At which number of layers does the minimum direct gap of MoSe2 (P6_3/mmc) reach 1.572 eV, within 0.004 eV? Calculations with rVV10 in VASP 6.6.1 answer this. Before these calculations were made, the structures were relaxed with PBE+D3(BJ), a different method. We are restricted to the settings 1, 2, 3 and 5 layers, since these are the only ones for which calculations can be run.

The first run, at 2 layers, gives 1.528 eV.

The value is too low. Since one run alone does not show which way to go, we make a second at 5 layers, which gives 1.490 eV.

The step was in the wrong direction. A run on the other side, at 1 layer, gives 1.570 eV.

That is within the tolerance, and the search stops here.